Adjusting the biaxial strain in the (001) plane to reach a target strain normal to the plane in Hf4N3 (I4/mmm)

For Hf4N3 (I4/mmm), the aim was to find the biaxial strain in the (001) plane at which the strain normal to the plane reaches -0.3 %, to within 0.1 %. The calculations were made with r2SCAN in the unnamed plane-wave code. As it stands, we can compute results at -1, -0.5, +0.5 and +1 % and at no other settings.

The first run, at +1 %, gave -0.7 %.

With the result too low, I relied on the fact that a crystal that is stretched in a plane usually gets thinner across it. That points towards -0.5 %, which gave 0.3 %.

On a straight line through the two latest runs, the target falls at about +0.40 %. The run at +0.5 %, the closest available, gave -0.3 %.

As this is within the tolerance, no further runs were needed. The search took three runs in total.

The runs described above are listed below in the order in which they were made.

| strain (%) | normal strain (%) |
|---|---|
| 1 | -0.7 |
| -0.5 | 0.3 |
| 0.5 | -0.3 |